Matching a target strain normal to the plane in ZnS (wurtzite) through the biaxial strain in the (11-20) plane

At what biaxial strain in the (11-20) plane does ZnS (wurtzite) get a strain normal to the plane of -2.1 %, within 0.2 %? Calculations with PBEsol in VASP answer that. Settings other than -3, -1.5, +1.5 and +3 % could not be run, so only those values are covered.

I began at -3 % and got 2.8 %. So far the result is too high, and a crystal that is stretched in a plane usually gets thinner across it. That points to +1.5 %, and running it gave -1.2 %. Linearly, the last two runs point to about +2.5 %. I used +3 %, the nearest setting, and got -2.2 %. That is within tolerance of the target, so the search stops here.